The question here is at which biaxial strain in the (001) plane the density of Sn3SeO6 (P-1) reaches 5.310 g/cm³, within 0.006 g/cm³. I answered it with rev-vdW-DF2 calculations in VASP 6.6.1. Only a fixed set of settings could be run, namely -1.6, -0.8, 0, +0.8 and +1.6 %.

The starting point was 0 %, where the value came out as 5.368 g/cm³.
The last result was too high, and because stretching a crystal usually lowers its density, the following run used +0.8 %. It returned 5.331 g/cm³.
A linear estimate from the last two results puts the target near +1.25 %. I used the closest available setting, +1.6 %, which gave 5.299 g/cm³.
The search ended without a match. The target of 5.310 g/cm³ falls between the results for the neighbouring settings +0.8 % and +1.6 %, but both lie outside the tolerance. I report +1.6 % as the closest, at 5.299 g/cm³, and linear interpolation places the target near +1.33 %.